**Finding the share of K replaced by Rb that gives KNbO3 (R3m) a chosen band gap**

At which share of K replaced by Rb does the band gap of KNbO3 (R3m) come to 2.67 eV, within 0.02 eV? This is answered with calculations using LDA in VASP. Before these calculations, the structures were relaxed with a different method, HSE06. The choice is limited to 0, 33.3, 66.7 and 100 %, because runs were possible only at these settings.

We start at 0 %, which gives 2.46 eV. With the first run at the limit of the range and its value too low, only the settings on the far side were left to try. 33.3 % came next and gave 2.57 eV.

A linear estimate from the last two runs puts the target at about 64 %, so the next run is at 66.7 %, the nearest setting available. It gives 2.68 eV. This is within the tolerance, so the search ended after three runs.

The following table gives every run from this section in the order of calculation.

```
share replaced (%)  band gap (eV)
0                            2.46
33.3                         2.57
66.7                         2.68
```